Formation energy among crystals that contain magnesium

Target: formation energy of −2.63 eV/atom, tolerance 0.10 eV/atom, among 10 crystals that contain magnesium. Formation energy is computed per candidate, using r2SCAN in the unnamed code.

Earlier calculations supply volume per atom for all candidates, listed below.

| candidate | structure | volume per atom (Å³) |
|---|---|---|
| MgHgS2 | Cm | 24.24 |
| MgIn2Sn | Cmmm | 24.91 |
| Mg3ZnO4 | Pmmm | 9.40 |
| LiMgSb | P4/nmm | 21.53 |
| MgZnCd6Hg2Se10 | P1 | 28.04 |
| CaMg5N4 | C2 | 12.90 |
| MgZn2Te3 | P6_3mc | 30.28 |
| MgZn3O4 | P4/mmm | 9.62 |
| MgO | rock salt | 9.29 |
| MgCd5As4 | P-42m | 25.49 |

The choice follows a trend seen before in crystals that contain magnesium. A larger volume per atom there mostly means a higher formation energy. The first crystal calculated is MgZn3O4, with a formation energy of −1.89 eV/atom. Result too high. Next candidate MgO, volume per atom 9.29 Å³, smaller than before. Result −2.97 eV/atom. This lies below the target. A crystal with a larger volume per atom is tried next: Mg3ZnO4, at 9.40 Å³. The result is −2.61 eV/atom. Match found after three runs: this is the crystal that was sought.